The biaxial strain in the (0001) plane at which TaMo (R-3m) reaches a given density of states near the Fermi level

This part of the data set asks at which biaxial strain in the (0001) plane the density of states near the Fermi level of TaMo (R-3m) reaches 0.822 states/eV per atom, within 0.007 states/eV per atom. The answer comes from calculations with rev-vdW-DF2 in CP2K 2026.2. The settings covered by the runs are 0, +1.5, +3 and +4.5 %. No other settings can be checked with this data.

The first setting tried is +4.5 %, and the result is 0.844 states/eV per atom. The search started at one end of the available settings. That first value is too high, so the remaining candidates all lie on one side, and +3 % comes next. Its result is 0.807 states/eV per atom. The search ends without a match. Of the available settings, +3 % and +4.5 % are neighbours, and their results fall on either side of 0.822 states/eV per atom. Neither lies within the tolerance. The nearer one is +3 %, at 0.807 states/eV per atom. Interpolating linearly between them gives about +3.6 % for the target.